# Searching crystals of space group C2/m that contain nickel for a target Young's modulus

Among 10 crystals of space group C2/m that contain nickel, one with a Young's modulus of 87.7 GPa (tolerance 2.0 GPa) is wanted. Candidates are calculated singly with EAM in LAMMPS. For each candidate, the volume per atom is already known from previous calculations:

| candidate | volume per atom (Å³) |
|---|---|
| Fe2CoNi4Pd | 11.7 |
| Co3Ni3Pt2 | 11.7 |
| FeNi6 | 11.0 |
| Co2NiPdPt2 | 12.9 |
| Ni12Pd2Pt | 11.8 |
| Fe4Ni | 11.3 |
| Ni5Pt | 11.2 |
| CoNiCu | 11.3 |
| NiCu7 | 11.8 |
| Al7Ni | 15.2 |

Earlier results for crystals of space group C2/m that contain nickel show that those with a larger volume per atom mostly have a lower Young's modulus. This guides the choice of the next candidate. The search begins with FeNi6, whose Young's modulus is 200.2 GPa. That is too high, so a crystal with a larger volume per atom comes next: Al7Ni, with a volume per atom of 15.2 Å³. It gives 87.7 GPa. The search therefore ends here, with this crystal as the one sought.